# Adjusting pressure to obtain a given lattice parameter c for ZrNbRu2Si2 (Pm)

At which pressure does the lattice parameter c of ZrNbRu2Si2 (Pm) come to 11.086 Å, within 0.006 Å? I settle this with PET-OMAD-S calculations in UPET. I can run the calculations only at the following settings: 0, 2, 4, 6 and 8 GPa.

Run 1 is at 0 GPa. It gives 11.121 Å.

The last run left the value too high. Given that pressure usually shortens the lattice parameters, the next setting should be 2 GPa. With it I get 11.086 Å.

With this the target is met, and I close the search after two runs.